The aim is to find the pressure at which the effective electron mass of Ca2ClF3 (R3m) reaches 0.581 mₑ, within 0.004 mₑ. This is determined from PBE calculations in Quantum ESPRESSO. No runs can be made at settings other than 0, 2, 4 and 6 GPa.

The search begins at 6 GPa, which gives 0.638 mₑ. The first run used the setting at one end of the range. Its value was too high. Only settings on one side are left, so 4 GPa is next. It gives 0.605 mₑ. The last two runs define a straight line that meets the target at about 2.5 GPa. Running at the nearest available setting, 2 GPa, gives 0.579 mₑ. This meets the target within the tolerance. The search ends after three runs.